The task: find the strain along [111] under uniaxial stress at which LaOs4As12 (Im-3) has a mean nearest-neighbour distance of 2.4866 Å, to within 0.0006 Å. Each run is a PBEsol calculation in VASP. Only the settings -2.4, -1.6, -0.8 and 0 % are available for runs.

We start at 0 % and get 2.4958 Å. So far the result is too high. We know that stretching a crystal usually moves its atoms apart, so we move to -1.6 % and get 2.4870 Å. This meets the target within the tolerance, and the search ends.